Which biaxial strain in the (001) plane brings the volume per atom of Al7Ni (C2/m) to 14.97 Å³, give or take 0.02 Å³? Runs with EAM in LAMMPS settle it. The available runs cover -2.25, -1.5, -0.75 and 0 % and nothing in between.

Starting from 0 %, the calculation gives 15.21 Å³. So far the result is too high, and stretching a crystal usually gives it more volume. That points the search toward -1.5 %, where the value becomes 14.96 Å³. This lies close enough to the target to end the search.